**Search among films with (110) faces that contain sulfur for a set ionisation energy**

We search 9 films with (110) faces that contain sulfur for an ionisation energy of 5.30 eV, allowing 0.09 eV. The ionisation energy of each candidate is computed separately with PBE in VASP 6.6.1. For each candidate, the mean nearest-neighbour distance is known from earlier calculations and is shown below.

```json
[
  {"candidate": "PbS(110)", "crystal structure": "rock salt", "film": "10.6 Å", "mean nearest-neighbour distance (Å)": 2.874},
  {"candidate": "CaSO4(110)", "crystal structure": "F-43m", "film": "9.1 Å", "mean nearest-neighbour distance (Å)": 1.592},
  {"candidate": "SnS2(110)", "crystal structure": "Pa-3", "film": "6.8 Å", "mean nearest-neighbour distance (Å)": 2.411},
  {"candidate": "CuInS2(110)", "crystal structure": "I-42d", "film": "7.9 Å", "mean nearest-neighbour distance (Å)": 2.317},
  {"candidate": "ZrSeS(110)", "crystal structure": "Imma", "film": "8.0 Å", "mean nearest-neighbour distance (Å)": 2.537},
  {"candidate": "Pb2SeS(110)", "crystal structure": "P4/mmm", "film": "6.0 Å", "mean nearest-neighbour distance (Å)": 2.754},
  {"candidate": "Si4SO7(110)", "crystal structure": "–", "film": "12 Å, S at the surface", "mean nearest-neighbour distance (Å)": 1.795},
  {"candidate": "Na2S(110)", "crystal structure": "antifluorite", "film": "9.3 Å", "mean nearest-neighbour distance (Å)": 2.773},
  {"candidate": "Pb2TeS(110)", "crystal structure": "P4/mmm", "film": "6.3 Å", "mean nearest-neighbour distance (Å)": 2.867}
]
```

In earlier results for films with (110) faces that contain sulfur, the mean nearest-neighbour distance and the ionisation energy mostly moved in opposite directions, with a larger mean nearest-neighbour distance matching a lower ionisation energy. This informs which candidate comes next. The first result, for CaSO4(110), is 6.62 eV. Since the value is above the target, we turn to SnS2(110), with a larger mean nearest-neighbour distance of 2.411 Å. It returns 5.30 eV. The result is close enough to 5.30 eV, and this crystal completes the search.